The question is which of 15 crystals that contain nitrogen has a volume per atom of 16.54 Å³, within 0.50 Å³. The volume per atom is calculated with PBE in VASP 6.6.1, for one candidate at a time. The table below lists the mean atomic mass of each candidate. These values are already known.

```
candidate           mean atomic mass (u)
Lu2Sc3N (P6/mmm)                    83.1
ScTa2N3 (P-3m1)                     74.8
Mg3TiN3 (Pm-3m)                     23.3
B6N (P-6m2)                         11.3
GaN (rock salt)                     41.9
Lu2Sc3N (P-6m2)                     83.1
Zn2GeN2 (I4/mmm)                    46.3
SiGe2N2 (I4/mmm)                    40.3
Co2IrN3 (P6_3/mmc)                  58.7
AlGa3N2 (P-3m1)                     44.0
Cd3N2 (P-6m2)                       73.0
HfAl2N3 (P6_3/mmc)                  45.7
BeWN4 (I4_1/a)                      41.5
GdN (zinc blende)                   85.6
K3LuN2 (P-6m2)                      53.4
```

Earlier work on crystals that contain nitrogen gives a rule. A higher mean atomic mass mostly means a larger volume per atom. The search follows this rule.

1. The search starts with BeWN4. It gives 8.73 Å³.
2. The value is too low. So the search moves to a higher mean atomic mass. The next candidate is Cd3N2 (73.0 u), which gives 16.50 Å³.

The result for Cd3N2 is 16.50 Å³. This meets the target.